The aim is to find the biaxial strain in the (001) plane at which the volume per atom of ZnO (rock salt) reaches 9.758 Å³, to within 0.010 Å³. This is answered with PBEsol calculations in VASP 6.6.1. The set of permitted settings is limited to -1.6, -0.8, 0, +0.8 and +1.6 %, and any run must use one of these.

Run one is made at -0.8 % and gives 9.698 Å³. The value so far is too low. Since stretching a crystal usually gives it more volume, the next setting lies on the side this indicates, and +0.8 % gives 9.825 Å³.

The last two points, joined by a straight line, meet the target at around -0.04 %. Taking the nearest available setting, 0 %, the result is 9.760 Å³. The result is within tolerance, which concludes the search.